Calculations with PBEsol, performed in VASP for one candidate at a time, are used to find which of 11 crystals that contain indium has a minimum optical phonon frequency of 63.7 cm⁻¹ to within 1.0 cm⁻¹. The table below lists the bulk modulus of the candidates, taken from earlier calculations.

```
candidate    structure  bulk modulus (GPa)
Al2InP3           P3m1                  79
AlInSbP          P-4m2                  60
In2BAs2P         I-4m2                  75
In4SbAs2P         P3m1                  53
Al2In2BiAs3       Amm2                  55
AlIn3As4         P-4m2                  59
AlGaIn2O6          R-3                 158
GaIn2Cu3O6       P-3m1                 141
Ga4InAs2P3          Cm                  74
In4SbAs2P        P-42m                  54
AlIn2SbAs2          Cm                  55
```

In earlier results for crystals that contain indium, the crystals with a higher bulk modulus mostly also have a higher minimum optical phonon frequency. The search makes use of this.

The first calculation, for AlIn3As4, gives 47.6 cm⁻¹. As the result falls short of the target, the next candidate should have a higher bulk modulus. Al2InP3, at 79 GPa, is chosen and yields 63.1 cm⁻¹. It is thus the crystal that was sought, and the search ends here.